The task was to determine at which share of Ga replaced by Al Ga5InN6 (Pm) has an effective electron mass of 0.179 mₑ to within 0.008 mₑ. I answered it with PBE runs in CP2K 2026.2. Calculations can be carried out at 0, 40, 60, 80 and 100 % and at no other setting.

Starting point: 80 %, result 0.237 mₑ. The value is above the target. To find the direction, I tried 40 %, which gave 0.175 mₑ.

The result lies within the tolerance of the target, so no further runs are needed. The exact target of 0.179 mₑ corresponds to roughly 42.6 %, interpolated between the runs.